We look for the biaxial strain in the (001) plane at which AlGa5As6 (C222) has an in-plane stress of -1.04 GPa, within 0.20 GPa, using PBE in GPAW 26.7.0. The set of possible settings is limited to -2, -1, +1 and +2 %.

The search begins with a run at +2 %, which gives 1.97 GPa. Our value is too high. It is known that more stretching needs more tensile stress. Following that, we try +1 % and obtain 1.02 GPa. A linear estimate from the last two runs puts the target near -1.2 %. We run at -1 %, the closest setting available, and get -1.10 GPa. This result is close enough to -1.04 GPa, so we stop here.